Among 9 crystals of four elements, one with a density of 5.37 g/cm³, within 0.20 g/cm³, is sought. Each candidate gets its own LDA calculation in VASP. Known mean atomic mass of each candidate:

| candidate | structure | mean atomic mass (u) |
|---|---|---|
| Ta4NbVN6 | P3 | 79.31 |
| Hf2TiWO8 | Cmmm | 59.72 |
| CaGeH2O4 | I-42d | 22.34 |
| Al3Ga5Sb3As5 | P3m1 | 73.09 |
| Ca2TiSnO6 | P4/mmm | 34.27 |
| HfV2RuS8 | P2/m | 53.16 |
| Al2Ga2P3N | I-42m | 37.54 |
| SnGeSiC | Cm | 57.86 |
| Na2Hg2CS | P-6m2 | 81.87 |

Among crystals of four elements, a higher mean atomic mass has mostly gone with a higher density in earlier results, so that guides which candidate to try.

A first calculation for CaGeH2O4 gives 3.76 g/cm³.

That is below the target, so the next candidate should have a higher mean atomic mass: Ca2TiSnO6, whose mean atomic mass is 34.27 u. It gives 4.79 g/cm³.

A linear estimate from the last two results points to a mean atomic mass near 40.99 u. The closest remaining candidate is Al2Ga2P3N, at 37.54 u, which gives 3.65 g/cm³.

Contrary to the rule of thumb, Al2Ga2P3N moved away from the target, so the mean atomic mass is not all that matters. The search continues. Since the value is too low, HfV2RuS8 is tried next for its higher mean atomic mass of 53.16 u. It gives 5.35 g/cm³.

That matches the target of 5.37 g/cm³ within the tolerance. Search done after four runs.